Screening crystals of space group Cmmm for a chosen shear modulus

Target: a shear modulus of 36 GPa (tolerance 2 GPa) among 13 crystals of space group Cmmm. I run SevenNet-0 in SevenNet on one candidate after another. Earlier calculations give the following formation energy for the candidates:

```
candidate     formation energy (eV/atom)
LuTaO4                            −3.257
MnFe7Pt8                          −0.182
ZnCd2Co6Si3                       −0.256
SiGe2SnO8                         −1.850
Nb4CN3                            −0.860
FeNi9Pt2                          −0.012
MnCo2Pd5                           0.016
Nb2IrRuO8                         −1.753
ZrHfS2O2                          −2.375
TaNb3O8                           −2.509
Sc4GaInBi2N8                      −0.647
Fe5Ni3                            −0.033
LaCdNiSi                          −0.514
```

For crystals of space group Cmmm, earlier results suggest that the shear modulus is mostly lower where the formation energy is higher. I pick candidates on that basis. For TaNb3O8, the first candidate, the shear modulus is 65 GPa. Too high. I switch to a higher formation energy, choosing Nb4CN3 at −0.860 eV/atom: 75 GPa. Against the rule of thumb, Nb4CN3 takes me further from the target. The formation energy alone does not decide it, and I go on. Since the value is too high, I pick MnCo2Pd5, whose formation energy is higher at 0.016 eV/atom. Result: 36 GPa. That is the one. I stop here.